**Tuning the volume per atom of Sr2ZrO4 (I4/mmm) through the strain along [110] under uniaxial stress**

At which strain along [110] under uniaxial stress does the volume per atom of Sr2ZrO4 (I4/mmm) come to 15.27 Å³, within 0.01 Å³? This is determined here by calculations with PBEsol, carried out in SIESTA. Only the settings -0.5, 0, +0.5 and +1 % were available for the runs.

At 0 %, the first calculation gives a value of 15.30 Å³. At this point the result is too high. It is known that stretching a crystal usually gives it more volume. This points the search toward -0.5 %, where the value is 15.27 Å³. This is within the tolerance of the target, so the search ends here.